Which pressure gives CoSbO3 (P4mm) a mean nearest-neighbour distance of 1.9197 Å within 0.0010 Å? Runs with PET-OMAD-S in UPET 0.3.1 answer this. Only the settings 0, 3, 6 and 9 GPa are available for runs.

At 9 GPa the value is 1.9170 Å. It is known that pressure usually brings the atoms closer together. With the value too low, this favours 6 GPa, which gives 1.9226 Å. Between 6 GPa and 9 GPa the result passes 1.9197 Å, but neither setting is close enough. Best available: 9 GPa, 1.9170 Å. Estimated crossing by linear interpolation: about 7.6 GPa.